At what biaxial strain in its plane does the ionisation energy of BSb (single layer) reach 4.699 eV, within 0.007 eV? This is determined by calculations with PBE in CP2K 2026.2. Runs may be made at -1, 0, +1 and +2 %. No other settings are possible.

The first run, at −1 %, gives 4.559 eV.

Since the first run was made at an extreme setting and returned a value that was too low, the search can continue in one direction only. The next run used +1 % and gave 4.656 eV.

By a linear estimate from the last two runs, the target lies near +1.9 %. The closest available setting, +2 %, gives 4.700 eV.

The target is 4.699 eV, and this result falls within the tolerance. The search ends after three runs.

The following table gives every run described so far, in order of execution.

```
strain (%),ionisation energy (eV)
-1,4.559
1,4.656
2,4.700
```